Which of 9 films that contain boron had a density of states near the Fermi level of 0.164 states/eV per atom, within 0.020 states/eV per atom? The density of states near the Fermi level was calculated for one candidate at a time with PBE in Quantum ESPRESSO. For each candidate, the mean nearest-neighbour distance was known from previous calculations. These values are collected in the following table.

```
candidate	crystal structure	film	mean nearest-neighbour distance (Å)
Mn3CrB4(001)	–	8 Å, Cr at the surface	1.9354
MnB(001)	–	8 Å, Mn at the surface	1.9347
FeCoB2(010)	Pmc2_1	3.9 Å	1.8645
ScGaBC2(110)	–	9 Å, Ga at the surface	1.7541
YNi2B2C(100)	I4/mmm	7.1 Å	1.8344
B4AsPN2(11-20)	R3m	4.5 Å	1.6241
Sc2BC2(110)	–	9 Å, Sc at the surface	1.7741
Mg2MnB6(001)	C2/m	18.6 Å	1.9268
TaB(110)	rock salt	11.4 Å	2.2562
```

For films that contain boron, earlier results suggested that a larger mean nearest-neighbour distance usually meant a higher density of states near the Fermi level, so the search followed that lead.

The first candidate was Sc2BC2(110), with a density of states near the Fermi level of 0.316 states/eV per atom. With the result too high, the next pick was B4AsPN2(11-20), whose mean nearest-neighbour distance was smaller at 1.6241 Å. It gave 0.154 states/eV per atom. The match was close enough to 0.164 states/eV per atom, and the search among the crystals ended with this one.